The question here is which of 12 bismuth-doped crystals reaches a change in volume per atom of 5.590 %, give or take 0.200 %. We calculated the change in volume per atom one candidate at a time, using PBEsol in VASP.

We start from the distances to the site's neighbours of the candidates, which were calculated before:

```
candidate   crystal structure                                                                defect  mean distance to neighbours (Å)
InN                  wurtzite                                            Bi-doped, cell of 36 atoms                           2.3007
Nb2AsC               P6_3/mmc                                            Bi-doped, cell of 32 atoms                           2.8000
PtTeSe                     Cm                                            Bi-doped, cell of 27 atoms                           2.7518
NiSi2                fluorite                                            Bi-doped, cell of 48 atoms                           2.7314
Cd2HgTe2Se               P3m1                                            Bi-doped, cell of 24 atoms                           2.8262
SrTiO3                 P4/mmm  Bi-doped, −0.75% biaxial strain in the (001) plane, cell of 40 atoms                           2.0722
Ba2HfTiO6               Fm-3m                                            Bi-doped, cell of 40 atoms                           2.1367
Hg5Te2Se2S                 Cm                                            Bi-doped, cell of 30 atoms                           2.8907
In4SeS3                    Pm                                            Bi-doped, cell of 32 atoms                           2.8788
TlPbI3                   Cmcm                                            Bi-doped, cell of 30 atoms                           3.1474
Mg2MoN2Cl               P-6m2                                            Bi-doped, cell of 24 atoms                           2.4254
HfSn3O8                  P2/m                                            Bi-doped, cell of 24 atoms                           2.2004
```

Among bismuth-doped crystals, earlier results show that a smaller change in volume per atom is mostly found where the distance to the site's neighbours is larger. This guided our choice.

1. For Bi-doped NiSi2, our first candidate, we get a change in volume per atom of 5.326 %.
2. Since this is too low, the next candidate should have a smaller distance to the site's neighbours. We chose Bi-doped Mg2MoN2Cl (2.4254 Å) and got 5.510 %.

Bi-doped Mg2MoN2Cl gives 5.510 %, which meets the target. Altogether this took two runs.